**Search over biaxial strain in the (001) plane for a given density of states near the Fermi level of RuO2 (rutile)**

Which biaxial strain in the (001) plane brings the density of states near the Fermi level of RuO2 (rutile) to 0.528 states/eV per atom, within 0.004 states/eV per atom? Calculations with LDA, done in FLEUR, settle this. The crystal structures were relaxed beforehand with PBEsol, a different method. The available settings are -2.4, -1.2, 0, +1.2 and +2.4 %. No other setting can be run.

The search starts at 0 %. The result is 0.568 states/eV per atom. Too high. With one run, the way to go is unclear. The second run, at +1.2 %, gives 0.618 states/eV per atom. A linear estimate from the last two runs gives about -1.0 %. The run is made at -1.2 %, the nearest setting. Result: 0.539 states/eV per atom. Not far enough yet. Going further, to -2.4 %, gives 0.520 states/eV per atom. Settings -2.4 % and -1.2 % are neighbours. Their results bracket 0.528 states/eV per atom, but neither lies within the tolerance. No setting in between is available. Best result: -2.4 %, with 0.520 states/eV per atom. Estimate from a straight line: about -1.9 %.

All runs described above are given below, in order.

| strain (%) | DOS within 0.2 eV of the Fermi level (states/eV per atom) |
|---|---|
| 0 | 0.568 |
| 1.2 | 0.618 |
| -1.2 | 0.539 |
| -2.4 | 0.520 |